## A crystal with the wanted density of states near the Fermi level among crystals of space group Pm-3m

Target: a density of states near the Fermi level of 0.593 states/eV per atom, within 0.010 states/eV per atom, for one of 8 crystals of space group Pm-3m. Calculations are done one at a time with WC in Elk. Before these calculations, all structures had been relaxed using r2SCAN.

Candidates with their known mean atomic mass:

| candidate | mean atomic mass (u) |
|---|---|
| CaGa6 | 65.49 |
| CaCd3O4 | 55.16 |
| Cd3HgO4 | 75.23 |
| LaB6 | 29.11 |
| As | 74.92 |
| SrCd3O4 | 61.11 |
| Ge | 72.63 |
| Sn | 118.71 |

Choice of candidate uses a trend from earlier results: among crystals of space group Pm-3m, those with a higher mean atomic mass mostly have a higher density of states near the Fermi level. First candidate: LaB6, with a density of states near the Fermi level of 0.132 states/eV per atom. The result lies below the target. The next candidate therefore has a higher mean atomic mass: Cd3HgO4, at 75.23 u, which gives 0.121 states/eV per atom. Contrary to the guide, Cd3HgO4 gives a result further from the target. The search goes on with the mean atomic mass as a rough pointer only. To bring the value up, Sn is chosen (mean atomic mass 118.71 u, higher). Result: 0.588 states/eV per atom. Close enough to 0.593 states/eV per atom, so this crystal is the answer. Stopped after three runs.